Suppose we need BaSrTi2O6 (P4/mmm) with a lattice parameter a of 5.5817 Å, within 0.0030 Å. Which pressure achieves this? Calculations with SevenNet-l3i5 in SevenNet 0.13.0 will tell. Calculations are available only at the following settings: 0, 1.5, 3 and 6 GPa.

Starting at 0 GPa, the calculation yields 5.6458 Å.

The value so far is too high. Because pressure usually shortens the lattice parameters, the next setting should lie on the side this indicates, so we try 3 GPa. It gives 5.6127 Å.

Fitting a straight line to the last two results puts the target at roughly 5.8 GPa. Running at 6 GPa, the nearest setting, gives 5.5823 Å.

This is within the tolerance, so the search ends.